For LiNbO3 (R3c), we search for the pressure that gives an elastic constant C13 of 87.5 GPa, with a tolerance of 3.0 GPa. The calculations use PBEsol in VASP. Runs can only be done at the following settings: 0, 4, 8 and 16 GPa.

We start at 0 GPa and get 71.5 GPa. The first run, at the outermost setting, gave a value that is too low. With that, the search can only move in one direction. Next comes 8 GPa, with a result of 102.6 GPa. Fitting a straight line to the last two points gives about 4.1 GPa. The closest setting we can use is 4 GPa, with a result of 88.4 GPa. The result lies within the tolerance, which completes the search.

To keep track of what was done, the runs are summarised here in the order they were made.

| pressure (GPa) | C13 (GPa) |
|---|---|
| 0 | 71.5 |
| 8 | 102.6 |
| 4 | 88.4 |